# Screening crystals of space group Cm by band gap

Which of 12 crystals of space group Cm has a band gap of 0.83 eV, within 0.10 eV? We calculate the band gap one candidate at a time with PBEsol in ABINIT. The table shows the formation energy of every candidate, taken from earlier calculations.

| candidate | formation energy (eV/atom) |
|---|---|
| Sn2Sb2Te4Se | -0.176 |
| KAgCl2 | -1.111 |
| Al3Ga3Sb5P | -0.147 |
| Y2HfTiO7 | -3.483 |
| Al4GaInN6 | -1.068 |
| ScGa2In3N6 | -0.457 |
| Al3Ga3SbAs3P2 | -0.352 |
| AlGa3B2N6 | -0.747 |
| GaInBiP | -0.052 |
| Sn2Bi2Te4Se | -0.221 |
| TaMoCN | -0.755 |
| GaAlSb2 | -0.120 |

The search relies on earlier results for crystals of space group Cm, in which a higher formation energy mostly comes with a smaller band gap.

Our first calculation, for Y2HfTiO7, yields a band gap of 4.31 eV. The last value lies above the target, so the next candidate needs a higher formation energy. We choose Al4GaInN6 (-1.068 eV/atom), which gives 2.29 eV. We are above the target and move to a higher formation energy: GaInBiP, at -0.052 eV/atom, yields 0.00 eV. The linear estimate through the last two points is a formation energy of -0.420 eV/atom. The nearest candidate still open is ScGa2In3N6, with -0.457 eV/atom. The result is 0.81 eV. The result identifies this crystal as the one sought, which completes the search.